This page follows a search among 10 crystals that contain tellurium for a band gap of 0.59 eV, within 0.03 eV. Each candidate gets its own PBE calculation in ABINIT. Previous calculations supply the formation energy for all candidates. We list them here.

```
candidate    structure  formation energy (eV/atom)
Pb4Te3Se         Pm-3m                     −0.4301
Ag6TeSI2            C2                     −0.1284
Be5TeS4          I-4m2                     −0.8657
Cd3Te2S          I-4m2                     −0.4953
Pb5Te2Se3         C2/m                     −0.4970
GeSb2Te2Se2      I-4m2                     −0.0581
Zn4TeSe3         P-43m                     −0.6309
Sc3CuTeSeS3        P-6                     −1.1270
Zn2Cd2TeSe3       Fmm2                     −0.5951
Cd4Te2SeS           Pm                     −0.5324
```

We choose candidates using a trend from earlier results for crystals that contain tellurium: where the formation energy is higher, the band gap is mostly smaller.

For Ag6TeSI2, the first candidate, we get 0.38 eV. We need a higher result, so we take Pb4Te3Se, with a lower formation energy of −0.4301 eV/atom. The calculation gives 0.21 eV. The result for Pb4Te3Se moves away from the target, against the rule of thumb, so the formation energy does not decide everything. We need a higher result, so we take Zn4TeSe3, with a lower formation energy of −0.6309 eV/atom. The calculation gives 0.95 eV. A straight line through the last two results puts the target at a formation energy of about −0.5332 eV/atom. Of the crystals left, Cd4Te2SeS comes nearest, with −0.5324 eV/atom. It gives 0.32 eV. Fitting a straight line to the last two results gives about −0.5746 eV/atom for the formation energy. The closest candidate left is Zn2Cd2TeSe3 (−0.5951 eV/atom), which yields 0.60 eV. So this crystal is the one we look for, found after five runs.